The question here is which of 14 crystals that contain niobium has a density of states near the Fermi level of 0.36 states/eV per atom, within 0.05 states/eV per atom, with the density of states near the Fermi level calculated for one candidate at a time at the revPBE level in SIESTA 5.4.2. Listed below is the known mean atomic mass of each candidate crystal.

| candidate | structure | mean atomic mass (u) |
|---|---|---|
| TaNb | CsCl type | 137 |
| TaNb2VN4 | R3m | 59 |
| NbRh3 | Cu3Au type | 100 |
| TaNbO4 | Cmmm | 56 |
| TiNbGe4 | F222 | 72 |
| Nb3Sn | Pm-3n | 99 |
| TaNb | Cmmm | 137 |
| TaNbSe5 | I4mm | 96 |
| Nb2Ge3C5 | R3m | 46 |
| Ba2ZrNbO6 | P4/mmm | 55 |
| NbWO4 | Cmmm | 57 |
| Nb5C2N3 | C2/m | 53 |
| TaNb3C4 | Imm2 | 63 |
| Ta3Nb2C5 | R3m | 79 |

For crystals that contain niobium, earlier results show that the mean atomic mass and the density of states near the Fermi level mostly rise together, with a higher mean atomic mass usually coinciding with a higher density of states near the Fermi level, and the search made use of this.

Beginning with Ta3Nb2C5, one obtains a density of states near the Fermi level of 0.46 states/eV per atom. As the result exceeds the target, the search turns to a crystal with a lower mean atomic mass, namely TiNbGe4 (72 u), and obtains 0.38 states/eV per atom. This crystal is therefore the one that was sought, and the search ended there.